Which biaxial strain in the (0001) plane gives CdZnS2 (P3m1) a density of 4.68 g/cm³, within 0.01 g/cm³, is the question here, and calculations with Stillinger-Weber in LAMMPS settle it. We restrict the runs to -2.4, -1.2, 0, +1.2 and +2.4 %, and no intermediate settings are computed.

The search starts at 0 %, where the result is 4.53 g/cm³. The value so far is too low. Since stretching a crystal usually lowers its density, the search moves to -2.4 %, which gives 4.68 g/cm³. This meets the target of 4.68 g/cm³ within the tolerance, so no further runs are needed.